### Setting biaxial strain in the (001) plane to reach a given volume per atom in SrZrZn4Sb4 (P2/m)

The biaxial strain in the (001) plane giving SrZrZn4Sb4 (P2/m) a volume per atom of 25.999 Å³ (within 0.030 Å³) is sought. Each run uses PET-OMat-S in UPET. Runs are available only at -1.5, 0, +1.5 and +3 %.

The first calculation, at 0 %, gives 25.525 Å³. The result is too low, and stretching a crystal usually gives it more volume. That points to +1.5 %, which was run next and gives 25.736 Å³. A line through the last two results gives about +3.4 %. Nearest setting is +3 %, result 26.007 Å³. That meets the tolerance. No further runs needed.